At which strain along [100] under uniaxial stress does the volume per atom of BiSbTe2Se (Cm) come to 31.858 Å³ within 0.020 Å³? This was determined from a series of PET-MAD-S 1.6+D3(BJ) calculations performed with UPET. Runs are available at -2.4, -1.6, -0.8 and 0 % and at no other settings.

We began at -1.6 %, which yields 31.747 Å³. Given that stretching a crystal usually gives it more volume, and that the value found so far is too low, the search continues at 0 %. The result there is 31.991 Å³. A linear estimate based on the last two points places the target near -0.87 %. We therefore ran at -0.8 %, the closest setting available, and obtained 31.869 Å³. This lies within the tolerance, and the search ends here.